Among 15 crystals that contain tin, we look for a maximum zone-centre phonon frequency without LO shift of 269.11 cm⁻¹, within 30.00 cm⁻¹, by computing one candidate at a time with PBEsol in VASP. The following table collects the bulk modulus of each candidate as obtained in earlier calculations.

```
candidate           bulk modulus (GPa)
CuSn (NiAs type)                  91.8
BeSnP2 (I-42d)                    78.2
OsSnO (Pmn2_1)                    75.4
SnPb3S4 (Cmmm)                    60.2
Cs2SnI6 (Fm-3m)                   11.5
AuSn (NiAs type)                  90.4
Si5Sn (Imm2)                      81.6
Si7Sn (Amm2)                      83.2
MgSnN2 (R3m)                     122.4
CaTi2SnO6 (Fm-3m)                190.4
SnSiO4 (Pmmm)                    228.1
CaSn3 (Cu3Au type)                50.7
Zn2GeSn2O8 (C2/m)                 51.6
Ti2Sn (P6_3/mmc)                 125.3
Hf2GeSnO8 (Cmmm)                 216.8
```

We select candidates using earlier results for crystals that contain tin, in which a higher bulk modulus mostly accompanies a higher maximum zone-centre phonon frequency without LO shift.

The search begins with Si5Sn, which yields 495.95 cm⁻¹.

This is too high, so we turn to a crystal with a lower bulk modulus: Cs2SnI6, with a bulk modulus of 11.5 GPa, gives 157.02 cm⁻¹.

A straight line through the last two results puts the target at a bulk modulus of about 34.7 GPa. Of the remaining candidates, CaSn3 comes closest (50.7 GPa) and gives 184.25 cm⁻¹.

To bring the value up, we move to OsSnO, which has a higher bulk modulus (75.4 GPa). Its result is 566.50 cm⁻¹.

From a straight line through the two most recent results, the target corresponds to a bulk modulus of about 56.2 GPa. The closest remaining crystal is SnPb3S4 (60.2 GPa), with a result of 241.36 cm⁻¹.

The crystal thus meets the target of 269.11 cm⁻¹, and no further candidate is needed.